The transverse speed of sound of RbBr (rock salt) is to be brought to 1.26 km/s, with a tolerance of 0.01 km/s, by varying the share of Rb replaced by Cs. All values are obtained from PBEsol calculations in Quantum ESPRESSO. Only a limited set of settings is available for the calculations, namely 0, 25, 50, 75 and 100 %.

At 100 %, the calculation yields 1.22 km/s.

The first run was made at the extreme setting, and the value obtained is too low. Only settings on one side remain, so 75 % is taken next. It gives 1.26 km/s.

The required value, 1.26 km/s, is reproduced within the tolerance, and the search is concluded.